**Picking a crystal by elastic constant C13 from among crystals of four elements**

Let's find a crystal among 13 crystals of four elements whose elastic constant C13 is 47.44 GPa, within 5.00 GPa. We run MACE with MACE-MPA-0 on one candidate at a time. Earlier calculations give us the mean nearest-neighbour distance of every candidate, as listed here:

```
candidate	mean nearest-neighbour distance (Å)
ScInB4N6 (P3m1)	1.6376
Cd2SiSnO6 (R3)	1.9359
ScInCu2O4 (P-3m1)	1.9332
CaTiTeO2 (P4/mmm)	2.3415
CoCuSbAs (P3m1)	2.4675
HfAl2SnO6 (R3)	1.9799
GaSbAsP (R3m)	2.5215
TiCo6Si3Ge3 (P3m1)	2.3917
ZrHfSn2O6 (R3m)	2.0886
NaLiIr2O6 (R3)	1.9890
NbVSiC (P4/mmm)	2.2883
Mn2Cu2SbAs (P4mm)	2.6248
LuAl2BiO6 (P4/mmm)	2.0066
```

For crystals of four elements, earlier results suggest that a larger mean nearest-neighbour distance mostly goes with a lower elastic constant C13. That tells us which candidate to try. We begin with NaLiIr2O6. The calculation gives 128.84 GPa. The result exceeds the target. The next choice, CoCuSbAs, has a larger mean nearest-neighbour distance of 2.4675 Å and gives 65.23 GPa. A straight line through the last two results puts the target at a mean nearest-neighbour distance of about 2.6013 Å. Of the crystals left, Mn2Cu2SbAs comes closest with 2.6248 Å, and it gives 44.97 GPa. So this crystal is the one we wanted, and we are done.